Searching among crystals of space group R-3m for a crystal with a chosen band gap

Among 10 crystals of space group R-3m, one with a band gap of 1.65 eV within 0.07 eV is sought. The calculations use AM05 in Quantum ESPRESSO, one candidate at a time. All structures come from an earlier relaxation with PBEsol. Below, each candidate is listed with its known mean atomic mass.

| candidate | mean atomic mass (u) |
|---|---|
| HfTaNb2N4 | 75.16 |
| FeCo | 57.39 |
| ZrHfSe4 | 97.60 |
| AlCuO2 | 30.63 |
| NaInSe2 | 73.94 |
| InAgS2 | 71.70 |
| Cu3Ag2 | 81.28 |
| NaYSe2 | 67.46 |
| Mg3ZnS4 | 33.32 |
| Hg4Sb | 184.82 |

Guiding the choice is a rule from earlier results for crystals of space group R-3m: as mean atomic mass rises, band gap mostly falls. The first candidate is NaInSe2, with a band gap of 1.04 eV. The value lies below the target. A candidate with a lower mean atomic mass is needed. Mg3ZnS4, at 33.32 u, gives 1.69 eV. The search is complete after two runs, since this crystal meets the target.